The aim is to find the pressure at which the mean nearest-neighbour distance of LuAuGe (P6_3mc) reaches 2.6584 Å, within 0.0030 Å. Calculations with PBEsol in the unnamed code answer this. Runs were possible only at the settings 0, 4, 8 and 12 GPa.

We begin at 0 GPa. The result is 2.7068 Å.

The result so far is too high. It is known that pressure usually brings the atoms closer together. The next run therefore uses 4 GPa. It gives 2.6807 Å.

The last two runs suggest, on a straight line, a setting of about 7.4 GPa. The closest available choice is 8 GPa, which gives 2.6581 Å.

This value meets the target of 2.6584 Å within the tolerance. The search is complete.